Calculations with vdW-DF-cx in Quantum ESPRESSO 7.5, one candidate at a time, are to find which of 13 crystals of three elements has a Fermi velocity of 3.953 ×10⁵ m/s within 0.200 ×10⁵ m/s. The geometries come from an earlier relaxation with r2SCAN. The table gives the known mean atomic mass of each candidate.

\begin{tabular}{lrr}
\hline
candidate & structure & mean atomic mass (u) \\
\hline
ZrVN2 & R-3m & 42.5 \\
TiTaCu2 & P-6m2 & 89.0 \\
Sc2SeS & R-3m & 50.2 \\
VMoN2 & P-3m1 & 43.7 \\
ScVN2 & R-3m & 31.0 \\
Sc2TeSe & R-3m & 74.1 \\
VWN2 & Pmm2 & 65.7 \\
Sc2PSe & R-3m & 50.0 \\
ScTiN2 & R-3m & 30.2 \\
HfTaCu2 & P-6m2 & 121.6 \\
ScHfN2 & R-3m & 62.9 \\
ScZrN2 & R-3m & 41.0 \\
NbMoN2 & P-3m1 & 54.2 \\
\hline
\end{tabular}

For crystals of three elements, earlier results show that a higher mean atomic mass mostly goes with a lower Fermi velocity, and this guides the choice.

Starting with ScHfN2, the result is 8.566 ×10⁵ m/s.

Since the result is too high, HfTaCu2 is taken next, with its higher mean atomic mass of 121.6 u. It gives 2.880 ×10⁵ m/s.

The result is too low, which points to a lower mean atomic mass. The next candidate is therefore Sc2TeSe, with a mean atomic mass of 74.1 u, and it gives 3.179 ×10⁵ m/s.

This result is too low, so a crystal with a lower mean atomic mass is taken next: VWN2, with a mean atomic mass of 65.7 u. It gives 3.968 ×10⁵ m/s.

This is the crystal in question, and no further candidates need be examined.